## Matching a wanted band gap within crystals that contain magnesium

Among 14 crystals that contain magnesium, I looked for one with a band gap of 1.37 eV, within 0.09 eV. I calculated the band gap with LDA in VASP 6.6.1, one candidate at a time.

Earlier calculations give the mean nearest-neighbour distance for all candidates. I list them below.

```
candidate	structure	mean nearest-neighbour distance (Å)
MgRh2O4	spinel	2.000
MgO	P6_3/mmc	1.995
Mg2Zn	antifluorite	2.729
Mg6ZnCdSe8	Cmmm	2.681
MgSnO3	P4mm	1.993
SrMg4Al	P-6m2	3.001
SrMg4Ti	P-6m2	2.896
Mg4ZnCdSe6	P3m1	2.518
Mg2ZnO3	P6_3mc	1.952
Mg3Zn2CdSe6	P3m1	2.486
Mg3Cu3P4	P-43m	2.376
MgZrSb2	R-3m	2.901
Mg3ZnTe4	P-43m	2.676
Mg4SnTe2S3	I4mm	2.603
```

Among crystals that contain magnesium, the earlier calculations mostly pair a larger mean nearest-neighbour distance with a smaller band gap. I applied this rule only to crystals that contain magnesium when choosing the next candidate.

The search began with MgRh2O4, which gave a band gap of 1.04 eV. To bring the value up, I turned to a crystal with a smaller mean nearest-neighbour distance. That was MgSnO3, at 1.993 Å, which gave 1.38 eV. Since this result is within the tolerance, I stopped here. This is the crystal the search was for.